### Screening crystals that contain lanthanum for a target maximum zone-centre phonon frequency without LO shift

Among 12 crystals that contain lanthanum, which one has a maximum zone-centre phonon frequency without LO shift of 725.23 cm⁻¹, to within 20.00 cm⁻¹? Candidates are calculated one after the other with MACE-MPA-0 in MACE.

Each candidate is listed below together with its mean atomic mass, which is already known.

| candidate | structure | mean atomic mass (u) |
|---|---|---|
| LaGd3O6 | P3m1 | 70.67 |
| LaAl2AsO6 | R32 | 36.38 |
| Ba3LaBi2 | Immm | 161.48 |
| LaScNiO4 | I4mm | 43.79 |
| LaGa2BiO6 | P-3m1 | 58.33 |
| La2CuAgSi2 | P-6m2 | 84.23 |
| La2AlRuO6 | C2/m | 50.19 |
| La2YScO6 | Amm2 | 50.77 |
| La3Y3TaNbSe14 | P1 | 93.77 |
| LiLaAg4Ge4 | P4mm | 86.78 |
| La2YTi3O9 | P-3m1 | 43.62 |
| La2YAl3O9 | P4/mmm | 39.44 |

For crystals that contain lanthanum, previous results indicate that the maximum zone-centre phonon frequency without LO shift is mostly lower where the mean atomic mass is higher. The next candidate is chosen on this basis. The first candidate is La2YTi3O9, whose maximum zone-centre phonon frequency without LO shift comes out as 668.54 cm⁻¹. The value lies below the target. The search therefore moves to LaAl2AsO6, whose mean atomic mass of 36.38 u is lower, and obtains 725.02 cm⁻¹. This is the crystal that was sought, and the search concludes here.